The search is for a crystal among 10 crystals of space group C2/m whose mean nearest-neighbour distance is 2.469 Å, within 0.030 Å. Candidates are calculated one at a time with PBEsol in GPAW 26.7.0. The following table gives the known mean atomic mass of every candidate.

```
candidate,mean atomic mass (u)
WMoB8,36.6
Sr2TaAlS6,57.6
Sc5Al2N7,26.9
Tl2BiSbSe4,131.9
TiO2,26.6
Ni3Cu4,61.5
TiSn3Se4S4,70.7
HfMnSi2Pb2,117.3
CuAu3Sn4,141.2
TiTaC2,63.2
```

Previous results for crystals of space group C2/m show mean atomic mass and mean nearest-neighbour distance rising mostly together, those with a higher mean atomic mass having a larger mean nearest-neighbour distance. This guides the selection. The calculation for the first candidate, TiSn3Se4S4, yields 2.544 Å. Since the value is too high, Ni3Cu4 is chosen next for its lower mean atomic mass of 61.5 u. It yields 2.463 Å. With this result the search is complete after two runs, and this crystal is the one sought.